### How the pressure controls the mean nearest-neighbour distance of Mg4ZnCdO6 (P2/m)

Using GPAW and PBEsol, we look for the pressure at which the calculated mean nearest-neighbour distance of Mg4ZnCdO6 (P2/m) equals 2.0582 Å, allowing a deviation of 0.0030 Å. Only 0, 4, 8, 12 and 16 GPa are available as settings for the runs, and any answer must be chosen from among them.

At 12 GPa, where we start, the calculation gives 2.0726 Å. Our current result is too high, and we know that pressure usually brings the atoms closer together. This tells us which side of the range to search, and the next run, with 16 GPa, gives 2.0597 Å. This result is within the tolerance, which completes the search.